Mean nearest-neighbour distance of WTe2 (single layer) versus biaxial strain in its plane: search for a target value

Runs with PBEsol in GPAW 26.7.0 determine at which biaxial strain in its plane the mean nearest-neighbour distance of WTe2 (single layer) comes to 2.713 Å, within 0.001 Å. Only the settings -0.8, 0, +0.8 and +1.6 % are accessible to the calculations.

The run at 0 % comes first and gives 2.708 Å.

As the value is too low and stretching a crystal usually moves its atoms apart, the next run uses +1.6 %. The result is 2.717 Å.

A straight line through the last two runs reaches the target at about +0.89 %. The nearest available setting, +0.8 %, gives 2.713 Å.

With the target of 2.713 Å met within tolerance, no further run is needed. The search took three runs.